This study searches for the biaxial strain in the (001) plane that brings the minimum direct gap of MgZnF4 (Cmmm) to 5.04 eV, to within 0.01 eV, using LDA calculations in Quantum ESPRESSO. Only the settings -2.25, -1.5, -0.75 and 0 % were available for the runs.

The first run, at 0 %, gives 4.96 eV.

The opening run sat at one end of the available settings, and the value it produced was too low. The remaining candidates all lie on one side, so -1.5 % comes next. Its result is 5.03 eV. Since this falls within the tolerance, the search is finished.